We ask at which biaxial strain in the (0001) plane the volume per atom of VSn4SeS9 (P3m1) reaches 22.131 Å³, within 0.050 Å³, and answer this with calculations using PBE+D3(BJ) in VASP 6.6.1. Runs are available at -2.4, -1.2, 0, +1.2 and +2.4 % and at no other settings.

At 0 %, the first calculation yields 21.677 Å³. The search now has a value that is too low. Because stretching a crystal usually gives it more volume, it turns to +1.2 %, and this run produces 21.920 Å³.

A straight line through the last two runs reaches the target at about +2.2 %. The nearest available setting is +2.4 %, and it gives 22.140 Å³. With this result inside the tolerance, the search concludes.